**Finding the biaxial strain in the (0001) plane that gives GeSb2Te4 (R-3m) a target density**

Problem: find the biaxial strain in the (0001) plane for which the density of GeSb2Te4 (R-3m) is 6.42 g/cm³, within 0.01 g/cm³. Method: calculations with PBEsol, carried out in CP2K. Keep in mind that the crystal can be computed at -2.4, -1.2, 0, +1.2 and +2.4 % only.

A first run is made at 0 %, and it gives 6.52 g/cm³. The value so far is too high. Since stretching a crystal usually lowers its density, the next setting to try is +1.2 %, which gives 6.46 g/cm³. A linear estimate based on the last two runs gives about +2.0 %. Running at the nearest setting, +2.4 %, yields 6.42 g/cm³. That result is close enough to 6.42 g/cm³, and the search stops after three runs.